## Picking a crystal with a set refractive index from crystals of four elements

Here the task is to pick, out of 12 crystals of four elements, one whose refractive index is 2.401, within 0.040. Each candidate is run separately with PBEsol in Quantum ESPRESSO.

Based on earlier calculations, the candidates have the following band gap:

```
candidate   structure  band gap (eV)
Zn3CdSeS3         R3m          1.418
Y3Al2InN6        P31m          1.197
BaCaLi2H6       Fm-3m          1.659
Al2Ga3InN6       P31m          2.100
Mg2Zn3CdS6       P31m          2.114
Ca2CdC3N6        C2/m          2.925
Cs2NaLaBr6      Fm-3m          4.323
Cs2YAgCl6       Fm-3m          3.696
Zn2InPN4          I-4          1.465
CsNaBeF4         P6_3          6.362
Mg2Zn2Se3S       P3m1          1.784
Cs2InAgF6       Fm-3m          1.913
```

The choice is guided by a trend seen in earlier results for crystals of four elements: a larger band gap mostly goes with a lower refractive index.

For CsNaBeF4, the first candidate, the calculation gives 1.390. The value falls short, so the choice falls on Mg2Zn3CdS6, which has a smaller band gap of 2.114 eV. It gives 2.324. From a linear estimate, the target should be near a band gap of 1.764 eV. Among the remaining crystals, Mg2Zn2Se3S (1.784 eV) is closest and gives 2.397. Close enough: this is the crystal that was wanted.